The task is to bring the volume per atom of MgZn7S8 (P3m1) to 21.12 Å³, within 0.04 Å³, by changing the biaxial strain in the (0001) plane. Each run is a PBE calculation in VASP 6.6.1. We can only run the calculation at 0, +1, +2 and +3 %. No other settings are available.

Our first calculation is at 0 %. It yields 20.55 Å³. The last run gives a value that is too low. The next setting follows from the fact that stretching a crystal usually gives it more volume. It is +2 %, and it gives 21.12 Å³. This is close enough to 21.12 Å³. The search ends after two runs.